Calculations with MACE-MPA-0 in MACE determine the biaxial strain in the (100) plane at which the volume per atom of SiO2 (Ima2) comes to 18.921 Å³, within 0.020 Å³. The choice of setting is restricted to 0, +0.75, +1.5 and +2.25 %.

Starting at 0 % gives 18.580 Å³.

The value so far is too low. Since stretching a crystal usually gives it more volume, the next setting is +1.5 %, which gives 18.816 Å³.

By a straight line through the last two results, the target lies at about +2.17 %. Run at the nearest setting, +2.25 %: 18.921 Å³.

The target 18.921 Å³ is met within the tolerance, which ends the search after three runs.